# Finding a target volume per atom among crystals of space group R3m

Goal: a volume per atom of 20.5 Å³, to within 0.9 Å³. The candidates are 12 crystals of space group R3m. r2SCAN calculations in the unnamed code are run for one at a time. The mean atomic mass of each candidate is already known:

```
candidate	mean atomic mass (u)
BeSiSb2	70
PbTe	167
MoSe2	85
RbMgSbO3	47
GeTe	100
MoS2	53
TiAl3	32
BaTiO3	47
Zn2SeS	60
CsGeI3	117
Si3Ge	39
BH12C3N	4
```

Among crystals of space group R3m, a higher mean atomic mass mostly goes with a larger volume per atom. Earlier results show this. We use it to pick the next candidate.

Candidate one is BeSiSb2. Its calculated volume per atom is 24.6 Å³.

Above target, so the search turns to a lower mean atomic mass. RbMgSbO3 has 47 u and gives 22.2 Å³.

By a straight line through the last two points, the target needs a mean atomic mass near 31 u. TiAl3 is closest, at 32 u, and gives 15.5 Å³.

The value is below the target. Next is Si3Ge, with a higher mean atomic mass of 39 u. It gives 20.7 Å³.

This is within the tolerance. It is the crystal we were looking for.